## Screening crystals of two elements by formation energy

The aim is to find, among 9 crystals of two elements, one whose formation energy is −0.60 eV/atom within 0.09 eV/atom. Candidates are done one at a time, with r2SCAN in VASP. The mean atomic mass of each candidate is listed below. These values are already known.

| candidate | mean atomic mass (u) |
|---|---|
| MgF2 (fluorite) | 20.8 |
| PbSe2 (rutile) | 121.7 |
| Mg3As2 (P4_2/nmc) | 44.6 |
| V2O5 (I4/mmm) | 26.0 |
| RhGe (Pnma) | 87.8 |
| Pt3B (Pnma) | 149.0 |
| Si3Sn (R3m) | 50.7 |
| Ta3Si5 (Pmmm) | 85.4 |
| SiGe3 (C2/m) | 61.5 |

Earlier results on crystals of two elements give a trend. Where the mean atomic mass is higher, the formation energy is mostly higher. The choice of candidate follows it. First comes Pt3B, with a formation energy of −0.18 eV/atom. This is above the target. A candidate with a lower mean atomic mass is needed, and PbSe2 (121.7 u) is chosen. It gives 0.03 eV/atom. Against the rule of thumb, PbSe2 moved the result further from the target. The mean atomic mass alone does not settle it. The search continues. Since the result is too high, the next candidate has a lower mean atomic mass. RhGe, with 87.8 u, gives −0.56 eV/atom. This is the crystal that was sought. The search ends.